Target: a density of 7.7 g/cm³, within 0.4 g/cm³. The candidates are 12 crystals that contain hafnium. Their density is calculated one by one with PBEsol in VASP 6.6.1.

The mean atomic mass of every candidate is already known. It is listed below.

| candidate | mean atomic mass (u) |
|---|---|
| ZrHfMo2N4 (P4/mmm) | 64.71 |
| HfGeO4 (Fmmm) | 52.52 |
| Hf2CN (P-6m2) | 95.75 |
| ZrHf2O6 (Immm) | 60.47 |
| ZrHfSiO6 (P222_1) | 43.75 |
| Hf6Ta (I4/mmm) | 178.84 |
| HfTiNbVO8 (Pm) | 41.52 |
| HfTiGe2O8 (Pm) | 41.63 |
| HfGeO4 (Cmmm) | 52.52 |
| HfTiN2F2 (P-4m2) | 48.73 |
| Hf3Nb3C2N4 (Cm) | 74.52 |
| HfTi7O16 (P1) | 32.06 |

Earlier results for crystals that contain hafnium show a trend. Those with a higher mean atomic mass mostly have a higher density. This guides the choice. The rule applies only to crystals that contain hafnium.

1. The search starts with HfTi7O16. The result is 4.9 g/cm³.
2. That is too low. The next candidate has a higher mean atomic mass. It is ZrHf2O6, with a mean atomic mass of 60.47 u. It gives 9.4 g/cm³.
3. Drawn straight through the last two results, the line meets the target near 49.74 u in mean atomic mass. HfTiN2F2 comes nearest of the rest, at 48.73 u. The value is 7.7 g/cm³.

This is the crystal sought. The search is complete.